Target: a volume per atom of 17.90 Å³ for WMoS4 (Pm), within 0.03 Å³. To get there, the biaxial strain in the (001) plane is changed and each run is calculated in MACE with MACE-MPA-0+D3(BJ). The available settings are 0, +0.75, +1.5 and +2.25 %, and no others can be run.

At 0 % the result is 17.66 Å³. So far the value is too low. Known from physics: stretching a crystal usually gives it more volume. Next run uses +1.5 % and gives 18.11 Å³. Drawing a straight line through the two latest results points to roughly +0.80 %. At +0.75 %, the nearest setting, the value is 17.88 Å³. Target reached, and the search ends after three runs.